At what strain along [100] under uniaxial stress does the mean nearest-neighbour distance of Al2SbAs (P-4m2) reach 2.525 Å, within 0.001 Å? Calculations with PBEsol in VASP answer this. Calculations can be run at -3, -2, -1 and 0 % and at no other settings.

The first run, at 0 %, gives 2.534 Å. The value so far is too high. It is known that stretching a crystal usually moves its atoms apart. The next setting is therefore -2 %. It gives 2.523 Å.

Since the target falls between the values at -2 % and 0 %, the next setting is -1 %. It gives 2.529 Å. Between -2 % and -1 % there is no further setting. The target of 2.525 Å lies between their two results. Each misses it by more than the tolerance. The closer is -2 %, giving 2.523 Å. A linear estimate places the target near -1.7 %.